Which of 11 films that contain oxygen has an ionisation energy of 8.9 eV, within 0.2 eV? To find out, we calculate the ionisation energy of one candidate after another with HSE06 in the unnamed plane-wave code.

Earlier calculations provide the band gap for every candidate, as summarised below.

```
candidate      crystal structure    film  band gap (eV)
ScTaO4(110)                 P2/c   7.3 Å          5.073
ScVO4(001)                I4_1/a   5.3 Å          4.707
CaO2(010)                   C2/c   5.3 Å          2.712
LaZnPO(100)               P4/nmm  12.0 Å          1.924
SrW2O6(010)                 C2/m  13.2 Å          2.650
Ba2ZrO4(100)              I4/mmm   4.2 Å          3.833
Sr3SiO(100)                 Pnma  14.1 Å          0.422
In2O3(11-20)                R-3c  11.0 Å          2.012
SnO2(110)                   Pbcn   3.7 Å          3.549
Ca2SnO4(100)                Pbam  14.3 Å          3.069
Zn2GaNO2(100)             Cmc2_1   4.8 Å          3.008
```

Earlier results for films that contain oxygen show that those with a larger band gap mostly have a higher ionisation energy. This guides the choice of the next candidate.

For Zn2GaNO2(100), the first crystal calculated, the result is 6.1 eV.

That is below the target, so we choose ScVO4(001), whose band gap of 4.707 eV is larger. It gives 9.0 eV.

This crystal therefore meets the requirement, which completes the search.